This entry records a search for the pressure that brings the mean nearest-neighbour distance of Sn3As4 (P-43m) to 2.6300 Å, with a tolerance of 0.0020 Å. Each run uses r2SCAN in VASP. Calculations are available only at 0, 1, 2 and 3 GPa.

Starting at 0 GPa, the result is 2.6528 Å. At this stage the result is too high. It is known that pressure usually brings the atoms closer together, so the search moved to 2 GPa, which gave 2.6301 Å. The result is within the tolerance, and no further runs are needed.